## Finding the isotropic strain that gives TiPt3 (Cu3Au type) a chosen energy above the undeformed crystal

The question is which isotropic strain brings the energy above the undeformed crystal of TiPt3 (Cu3Au type) to 15 meV/atom, within 5 meV/atom. Runs with PBEsol in the unnamed code are used to find it. The search is restricted to -3, -2.4, -1.8, -1.2 and -0.6 %, since runs are possible at these settings alone.

A first calculation is made at -2.4 %. It yields 70 meV/atom.

The value obtained so far was too high. It is known that the energy rises as the crystal is deformed further. The next run therefore used -1.8 %, on the side this points to. It gave 39 meV/atom.

The change was in the right direction but insufficient. The search continues at -1.2 %, which yields 17 meV/atom.

This result lies within the tolerance, so the search ends here.

The complete set of runs is given below in the order of execution.

| strain (%) | energy above the undeformed crystal (meV/atom) |
|---|---|
| -2.4 | 70 |
| -1.8 | 39 |
| -1.2 | 17 |